Using PET-OMat-S in UPET, candidates from 10 films with (10-10) faces are calculated one after another to find a surface energy of 2.1 J/m², within 0.1 J/m².

Earlier calculations give the mean nearest-neighbour distance of each candidate, as listed below.

<table>
<tr><th>candidate</th><th>crystal structure</th><th>film</th><th>mean nearest-neighbour distance (Å)</th></tr>
<tr><td>Ba2SrPt3Sb3(10-10)</td><td>R32</td><td>6.8 Å</td><td>2.832</td></tr>
<tr><td>Na2LiSn(10-10)</td><td>P6_3/mmc</td><td>4.3 Å</td><td>2.875</td></tr>
<tr><td>Al5Mo(10-10)</td><td>P6_322</td><td>8.5 Å</td><td>2.687</td></tr>
<tr><td>Ti4Al2CN(10-10)</td><td>P-3m1</td><td>5.2 Å</td><td>2.219</td></tr>
<tr><td>NiSb(10-10)</td><td>NiAs type</td><td>13.7 Å</td><td>2.553</td></tr>
<tr><td>Ta2C(10-10)</td><td>CdI2 type</td><td>10.8 Å</td><td>2.159</td></tr>
<tr><td>TiTaN2(10-10)</td><td>P-3m1</td><td>7.6 Å</td><td>2.111</td></tr>
<tr><td>PtTe2(10-10)</td><td>CdI2 type</td><td>7.0 Å</td><td>2.670</td></tr>
<tr><td>Sc2AlN3(10-10)</td><td>P-3m1</td><td>5.4 Å</td><td>1.943</td></tr>
<tr><td>V3CN2(10-10)</td><td>P-3m1</td><td>10.1 Å</td><td>1.942</td></tr>
</table>

In earlier results for films with (10-10) faces, the surface energy is mostly lower where the mean nearest-neighbour distance is larger. This is used to choose the next candidate.

For TiTaN2(10-10), the first candidate, the surface energy comes out as 1.6 J/m². With the result too low, V3CN2(10-10) is chosen for its smaller mean nearest-neighbour distance of 1.942 Å. It yields 2.1 J/m². With this result, the crystal sought has been found.